**Which of the crystals that contain rubidium has the wanted maximum zone-centre phonon frequency without LO shift**

Among 8 crystals that contain rubidium, we look for one whose maximum zone-centre phonon frequency without LO shift is 854.6 cm⁻¹, allowing 20.0 cm⁻¹. Each candidate's maximum zone-centre phonon frequency without LO shift is calculated in turn using SevenNet-l3i5 in SevenNet 0.13.0. Earlier calculations provide the mean nearest-neighbour distance for each of the candidates, which we collect in the table below.

| candidate | structure | mean nearest-neighbour distance (Å) |
|---|---|---|
| RbLaZr2S6 | P4/mmm | 2.70 |
| RbRu2SbO6 | P4/mmm | 2.13 |
| RbLiTa2O6 | P4/mmm | 2.17 |
| RbScRu2O6 | P4/mmm | 2.10 |
| RbLaTi2S6 | P4/mmm | 2.58 |
| RbLaSn2S6 | P4/mmm | 2.73 |
| RbKCa2F6 | Fm-3m | 2.44 |
| RbLaHf2S6 | P4/mmm | 2.67 |

Among crystals that contain rubidium, a larger mean nearest-neighbour distance has mostly gone together with a lower maximum zone-centre phonon frequency without LO shift in earlier results. This trend, which we apply only within crystals that contain rubidium, guides our choice. The first candidate is RbLaSn2S6, whose maximum zone-centre phonon frequency without LO shift comes out at 286.4 cm⁻¹. The result is too low, so we pick RbScRu2O6, which has a smaller mean nearest-neighbour distance of 2.10 Å. Its calculation gives 838.7 cm⁻¹. That is the answer: RbScRu2O6, with a value of 838.7 cm⁻¹, meets the target of 854.6 cm⁻¹, found after two runs.